The target is an effective electron mass of 1.0 mₑ, within 0.1 mₑ, among 11 crystals of space group C2. Calculations with PBE in VASP were done for one candidate at a time.

Values of the band gap from earlier calculations are available for all the candidates and are listed in the table.

| candidate | band gap (eV) |
|---|---|
| Zn2GeP2Br2 | 0.63 |
| Na4SiCO6 | 2.85 |
| LaScTa2O8 | 3.60 |
| ZnHg2Se3 | 0.99 |
| Cs2BiPO4 | 1.85 |
| LaYSi2O7 | 4.77 |
| Zn2GeP2I2 | 0.83 |
| Zn2GeP2Cl2 | 0.77 |
| Hg4GeSnSe8 | 0.32 |
| Al2Ga3Sb5 | 0.33 |
| SiO2 | 5.64 |

Previous results indicate that, for crystals of space group C2, those with a larger band gap tend to have a larger effective electron mass as well. I used this to select the candidates. First, Zn2GeP2Cl2 was calculated, and the result is 0.4 mₑ. The value is below the target, so the next candidate has a larger band gap. This is LaScTa2O8 (3.60 eV), which gives 1.5 mₑ. A linear estimate based on the last two results suggests a band gap of about 2.31 eV. Of the remaining crystals, Cs2BiPO4 (1.85 eV) lies nearest to this, and its result is 1.0 mₑ. The result is within the tolerance of the target, which means this is the crystal being looked for. The search took three runs.